# The biaxial strain in the (100) plane at which SrCaGa2H2F8 (I4/mmm) attains a prescribed volume per atom

We search for the biaxial strain in the (100) plane that gives SrCaGa2H2F8 (I4/mmm) a volume per atom of 13.441 Å³ within 0.040 Å³. The volume per atom is calculated with PBEsol in VASP. Only the settings -2, -1, 0, +1 and +2 % are available for calculation.

A first calculation at 0 % gives 13.266 Å³. The last result was too low. The relevant physical fact is that stretching a crystal usually gives it more volume. Accordingly, +1 % was chosen next. This run gave 13.442 Å³. This is within the tolerance. The search is complete. Interpolating between the runs, the exact target of 13.441 Å³ lies at about +0.99 %.